### Finding the thickness of a film with (10-10) faces that gives AlAs (wurtzite) the wanted minimum direct gap

So, for AlAs (wurtzite), we're looking for the thickness of a film with (10-10) faces where the minimum direct gap comes out at 1.805 eV, within 0.008 eV. Each run is a revPBE calculation in SIESTA 5.4.2. These calculations start from structures relaxed earlier with another method, namely r2SCAN. Before guessing, remember that the setting can only be 3.5, 7, 10.5 and 14 Å, because those are the runs we are able to do.

Starting with 3.5 Å, the result is 2.619 eV. Look at where we started: an end of the range, and the value was already too high. Only one direction is left, so we go to 7 Å, which gives 1.920 eV. That went the right way but not far enough, so we go on to 14 Å, which gives 1.784 eV. Since 7 Å and 14 Å fall on opposite sides of the target, 10.5 Å, which sits between them, is next. It gives 1.803 eV. Close enough to 1.805 eV, and the search ends after four runs.